Biaxial strain in the (010) plane and the volume per atom of CoNiSi2 (P2_1)

Calculations with PET-OMat-S in UPET are used to determine the biaxial strain in the (010) plane at which CoNiSi2 (P2_1) has a volume per atom of 11.22 Å³, within 0.02 Å³. Because the runs were restricted to 0, +1.2, +2.4 and +3.6 %, intermediate settings are not considered here.

For the first run, at 0 %, the value obtained is 11.09 Å³. Given that stretching a crystal usually gives it more volume, and that the present value is too low, the setting +2.4 % follows. Its result is 11.37 Å³.

A straight line through the last two runs reaches the target at about +1.1 %. The nearest available setting is +1.2 %, which gives 11.22 Å³. That value is acceptable, and the search is complete.